Calculations with r2SCAN+rVV10 in the unnamed plane-wave code were performed for one candidate at a time, in order to identify among 13 films that contain scandium one whose minimum direct gap is 1.72 eV, within 0.10 eV. Values of the mean nearest-neighbour distance, obtained in earlier calculations, are available for all candidates and are listed below.

| candidate | crystal structure | film | mean nearest-neighbour distance (Å) |
|---|---|---|---|
| YSc2In2N5(010) | Imm2 | 9.2 Å | 2.26 |
| ScInN2(11-20) | – | 7 Å, Sc at the surface | 2.06 |
| ScIn2Cu3O6(010) | C2/m | 4.9 Å | 1.87 |
| ScN(110) | zinc blende | 8.6 Å | 2.05 |
| Sc2GeTe3Se(010) | Imm2 | 14.5 Å | 2.71 |
| Y2ScGaN4(11-20) | R3m | 8.2 Å | 2.14 |
| YScInN3(110) | I4mm | 7.0 Å | 2.25 |
| Sc2Tl5Bi3Te10(11-20) | – | 11 Å, Sc at the surface | 3.02 |
| ScAl2InO6(010) | P2_1/c | 7.7 Å | 1.81 |
| ScInO3(0001) | R-3 | 9.5 Å | 2.06 |
| Ba3Sc2O6(101) | I4/mmm | 4.0 Å | 2.16 |
| YScIn2N4(11-20) | – | 7 Å, Y at the surface | 2.10 |
| ScAlN2(010) | Pna2_1 | 6.8 Å | 1.88 |

In the search, use was made of the tendency, seen in earlier results for films that contain scandium, of a larger mean nearest-neighbour distance to go mostly with a smaller minimum direct gap.

1. The first candidate is YScInN3(110), whose minimum direct gap was calculated as 1.20 eV.
2. Too low a result led to the choice of a crystal with a smaller mean nearest-neighbour distance, namely ScInN2(11-20) (2.06 Å), which yielded 1.78 eV.

The search was accordingly concluded, this crystal being the one that was looked for.